# Searching among films with (11-20) faces for a given electron affinity

The search concerns 14 films with (11-20) faces, and the goal is an electron affinity of 3.13 eV, within 0.10 eV. With revPBE+D3(BJ) in CP2K, the candidates are calculated one at a time. Relaxation of the crystal structures had been carried out with PBEsol before the present calculations.

The table that follows lists the band gap of each candidate, taken from earlier calculations.

```
candidate          crystal structure    film  band gap (eV)
MgZnCd2S4(11-20)                P3m1   4.0 Å           2.96
NaBiS2(11-20)                   R-3m  16.1 Å           1.55
CdTe(11-20)                 wurtzite   6.9 Å           2.15
ZnSiN2(11-20)                   P3m1   6.1 Å           1.38
GaIn3AsN3(11-20)                P3m1   3.6 Å           1.47
MgO(11-20)                  wurtzite   8.3 Å           3.02
InGaZnO4(11-20)                  R3m   5.0 Å           1.26
Li2SnN2(11-20)                 P-3m1   6.5 Å           0.80
Al5SbAs4(11-20)                  R3m   4.1 Å           1.85
GaAlAs2(11-20)                   R3m   6.0 Å           0.28
LaLuCO(11-20)                    R3m   7.1 Å           0.72
AlCuTe2(11-20)                  P3m1   6.4 Å           0.23
AlGaSbP(11-20)                   R3m   8.2 Å           0.98
AlGa2In2P5(11-20)                R3m   7.9 Å           1.41
```

Earlier results for films with (11-20) faces show that those with a larger band gap mostly have a smaller electron affinity. This trend guides the choice of candidates.

1. A first calculation, for GaIn3AsN3(11-20), yields an electron affinity of 3.82 eV.
2. With the last value too high, CdTe(11-20) is taken next, as its band gap (2.15 eV) is larger. The calculation yields 3.21 eV.

This crystal is the one sought, and the search ends after two runs.